We look for the pressure at which Al2Ga6Te3Se3S2 (Pm) has a density of 5.28 g/cm³ (to within 0.03 g/cm³), using r2SCAN+D3(BJ) in GPAW. Runs can be performed at 0, 1.5, 3, 4.5 and 6 GPa, but not at any intermediate setting.

Our first run is at 4.5 GPa and gives 5.13 g/cm³. Given that pressure raises the density, we step from a result that is too low to 6 GPa. There we find 5.26 g/cm³. The result falls within the tolerance, and no further runs are needed.